## Adjusting the biaxial strain in the (0001) plane to obtain a chosen mean nearest-neighbour distance for AlInAsP (P3m1)

At which biaxial strain in the (0001) plane does the mean nearest-neighbour distance of AlInAsP (P3m1) come to 2.4183 Å, within 0.0010 Å? This question is answered here with GFN1-xTB calculations in tblite 0.8.0. Only the settings -0.75, 0, +0.75 and +1.5 % were available for the runs.

Starting at 0 %, the calculation returns 2.4113 Å.

Physics gives a clear hint here: stretching a crystal usually moves its atoms apart. With the value too low, the next setting to try was +0.75 %, and it produced 2.4177 Å. That is within the tolerance, so this run concluded the search.